Selection of a crystal by maximum zone-centre phonon frequency without LO shift from crystals of space group I-4m2

The search concerns 17 crystals of space group I-4m2, of which one with a maximum zone-centre phonon frequency without LO shift of 566.9 cm⁻¹ (within 20.0 cm⁻¹) is wanted. Each maximum zone-centre phonon frequency without LO shift is calculated separately with MACE-MPA-0 in MACE. The candidates are listed below together with their bulk modulus, taken from earlier calculations.

```
candidate   bulk modulus (GPa)
FePdB2                   220.8
Mg2HgTe2Se                36.4
Mg3Te2S                   42.3
HfCoNiSi2                173.1
TaNbAl2O8                226.6
NbAl2Co                  144.7
Si3GeC2                  143.9
In2CuSbSe2                46.1
AlGa2SbAs2                58.7
CuAg2Sn                   73.3
NiPtSi                   173.4
HfCoPdSi2                187.3
LaGa2FePt                 79.1
GaIn2As2P                 60.0
FeCoNi2                  192.6
CaLiNiP2                  80.8
In3SbP2                   55.9
```

For crystals of space group I-4m2, a higher bulk modulus has mostly been found together with a higher maximum zone-centre phonon frequency without LO shift. The next candidate is chosen on this basis.

A maximum zone-centre phonon frequency without LO shift of 353.7 cm⁻¹ is obtained for the first candidate, NbAl2Co. Too low a value is obtained, so the search moves to a higher bulk modulus. For TaNbAl2O8, with 226.6 GPa, the result is 908.4 cm⁻¹. With a straight line through the last two results, the target is placed at a bulk modulus of about 176.2 GPa. Of the candidates left, NiPtSi is nearest, at 173.4 GPa, and the result is 314.0 cm⁻¹. Linear estimation from the last two results gives a bulk modulus of about 196.0 GPa. The nearest remaining candidate, FeCoNi2 (192.6 GPa), is calculated and gives 246.5 cm⁻¹. With FeCoNi2, the search moves away from the target despite the rule of thumb, indicating that the bulk modulus is not all that counts. Further candidates are considered. As the value is too low, FePdB2 is calculated next, its bulk modulus being higher at 220.8 GPa. The result is 579.8 cm⁻¹. The crystal sought is thus found after five runs.